Among 14 crystals that contain vanadium, one with a maximum zone-centre phonon frequency without LO shift of 652.30 cm⁻¹, within 20.00 cm⁻¹, is sought. Candidates are calculated one at a time with PET-OMat-S in UPET 0.3.1.

Earlier calculations give the mean nearest-neighbour distance of each candidate:

```
candidate          mean nearest-neighbour distance (Å)
HfTiNbVN4 (P2/m)                                2.1772
Zr2VPd3Si3 (Amm2)                               2.5348
Ta3V3Sb2 (Pmm2)                                 2.6334
HfTiV2O8 (Cm)                                   1.8951
Ti2VWO8 (C2/m)                                  1.9850
Nb3V2N5 (Amm2)                                  2.1568
Ta2VSi6 (C222)                                  2.5357
Ta2VC3 (Immm)                                   2.1772
ZrVNi4 (C2/m)                                   2.4903
VIr3O8 (Cmmm)                                   1.9674
VCu2 (Immm)                                     2.4772
V3Co3Si2GeSn (Pm)                               2.3499
TaV2C2 (P6_3/mmc)                               2.0708
V3Co4NiSi4 (Pm)                                 2.3187
```

Among crystals that contain vanadium, a larger mean nearest-neighbour distance mostly goes with lower values of maximum zone-centre phonon frequency without LO shift, according to earlier results. The search uses this.

For Zr2VPd3Si3, the first candidate, the maximum zone-centre phonon frequency without LO shift is 369.33 cm⁻¹. Too low. Moving to a smaller mean nearest-neighbour distance, the next candidate is HfTiNbVN4 (2.1772 Å), which yields 628.31 cm⁻¹. By a straight line through the last two points, the target lies at a mean nearest-neighbour distance near 2.1441 Å. The closest candidate left, Nb3V2N5 at 2.1568 Å, yields 613.53 cm⁻¹. The result for Nb3V2N5 moved away from the target, against the rule of thumb, so the mean nearest-neighbour distance is not all that counts. The search goes on. Since the value falls short, we try TaV2C2, whose mean nearest-neighbour distance is smaller at 2.0708 Å. It gives 644.38 cm⁻¹. This is the crystal that was looked for, and the search ends.